# Tuning the c-axis product of resistivity and mean free path of Ga3Pt2 (P-3m1) through the biaxial strain in the (0001) plane

Which biaxial strain in the (0001) plane brings the c-axis product of resistivity and mean free path of Ga3Pt2 (P-3m1) to 22.893 ×10⁻¹⁶ Ω m², give or take 0.400 ×10⁻¹⁶ Ω m²? The answer comes from PBEsol calculations in VASP. No values are stored for settings other than -0.75, 0, +0.75 and +1.5 %.

The search opens with a run at 0 %, which gives 24.686 ×10⁻¹⁶ Ω m². Too high so far. A single point cannot tell which way the value moves, so another run is made at +0.75 %, giving 22.968 ×10⁻¹⁶ Ω m². That result is close enough to 22.893 ×10⁻¹⁶ Ω m², and the search stops after two runs.